### AlB2N3 (P-4m2): volume per atom as controlled by biaxial strain in the (001) plane

The aim is to find the biaxial strain in the (001) plane at which AlB2N3 (P-4m2) has a volume per atom of 7.35 Å³ (tolerance 0.01 Å³). Calculations were run with HSE06 in VASP. The available settings are limited to 0, +0.5, +1 and +1.5 %.

A first calculation at 0 % returns 7.19 Å³. It is known that stretching a crystal usually gives it more volume. As the value at this point was too low, +0.5 % was chosen next and returned 7.24 Å³.

From a linear estimate the target should lie at roughly +1.60 %. The run is made at +1.5 %, the closest available setting, and returns 7.35 Å³. At +1.5 %, with 7.35 Å³, the target of 7.35 Å³ is met. The search took three runs.

The following table sets out each of these runs in turn, from first to last.

<table>
<tr><th>strain (%)</th><th>volume per atom (Å³)</th></tr>
<tr><td>0</td><td>7.19</td></tr>
<tr><td>0.5</td><td>7.24</td></tr>
<tr><td>1.5</td><td>7.35</td></tr>
</table>